### Si (P6_3/mmc): search over pressure for a target minimum direct gap

Goal: a minimum direct gap of 1.08 eV (within 0.01 eV) for Si (P6_3/mmc), to be reached by adjusting the pressure. All runs used WC in PySCF. Geometry: relaxed with PBEsol prior to the calculations recorded here. Settings available for the runs: 0, 2, 4 and 8 GPa. Nothing in between could be run.

The series began at 0 GPa, with a result of 1.02 eV. The first run had used a setting at one end of the range, and its result was too low. Only settings on one side were left, so 2 GPa came next. It gave 1.08 eV. That met the target within the tolerance. The search was closed after two runs.